Goal: find the pressure that brings the maximum zone-centre phonon frequency without LO shift of GaAlP2 (P3m1) to 461.7 cm⁻¹, give or take 2.0 cm⁻¹. Method: PBEsol, code: VASP. Calculations can be done at 0, 2, 4, 6 and 8 GPa, and at no other setting.

A first calculation at 0 GPa yields 444.5 cm⁻¹. The first run sat at one end of the available range and came out too low, so only settings on one side remain. The next run uses 2 GPa and gives 456.2 cm⁻¹. The value moved toward the target but did not reach it, so we push on to 4 GPa. The result is 467.4 cm⁻¹. Between the neighbouring settings 2 GPa and 4 GPa the result passes through 461.7 cm⁻¹, but neither run lands within the tolerance. The nearest is 2 GPa with 456.2 cm⁻¹. A straight line between the two results puts the crossing at about 3.0 GPa. No setting is found.